We want the share of O replaced by N that brings the lattice parameter c of MgZn7O8 (Amm2) to 9.081 Å, to within 0.007 Å. Calculations with PBEsol in the unnamed code are used to find it. Runs are limited to 0, 4.17, 6.25 and 12.5 %, and no other setting can be chosen.

The first run, at 6.25 %, gives 9.157 Å. This is above the target, and one run does not show which way to go, so a second run is made at 12.5 %. It gives 9.220 Å. The last step went the wrong way, so the next run is at 0 %, on the other side. It gives 9.081 Å. This meets the target within the tolerance, and the search is complete after three runs.

All runs described so far are summarized below, listed in the order they were performed.

```
share replaced (%)  c (Å)
6.25                9.157
12.5                9.220
0                   9.081
```